# Finding a target Debye temperature among crystals that contain titanium

Question: which of 17 crystals that contain titanium has a Debye temperature of 420 K, within 10 K? Method: GFN1-xTB in tblite 0.8.0, one candidate per run. Earlier calculations give the volume per atom of each candidate. They are listed below.

```
candidate	volume per atom (Å³)
HfTi3C4 (C2/m)	10.37
TiC (rock salt)	9.80
Ti2VC3 (Immm)	9.21
Ti3CN2 (P-3m1)	9.43
Ti4CN3 (Pm-3m)	9.37
Ti4MoN3 (P6_3/mmc)	11.54
ZrTi5C2N2 (C2)	11.57
TiC (zinc blende)	11.97
TiRu3O8 (C2/m)	10.18
Ti5C2N3 (C2/m)	9.47
TiSi4GeN8 (I-4)	10.66
TiSi3C4 (P3m1)	11.32
TiV2C3 (Immm)	8.87
TiVC2 (Fd-3m)	9.09
TiRh7 (Fm-3m)	14.17
TiIr7 (Fm-3m)	14.96
TiGa3N4 (Pm-3m)	9.96
```

Among crystals that contain titanium, those with a larger volume per atom mostly have a lower Debye temperature. The search uses this as a guide.

The search starts with TiGa3N4. The result is 523 K. The result is above the target. The next candidate should have a larger volume per atom. TiSi3C4, at 11.32 Å³, gives 767 K. The result for TiSi3C4 moved away from the target, against the rule of thumb. The volume per atom is not all that counts. As the result was above the target, the next candidate needed a larger volume per atom. TiIr7, with 14.96 Å³, gave 351 K. The last two points, joined by a straight line, reach the target near a volume per atom of 14.36 Å³. TiRh7 is the nearest candidate left (14.17 Å³). It gives 416 K. That is close enough to 420 K. This crystal is the one looked for.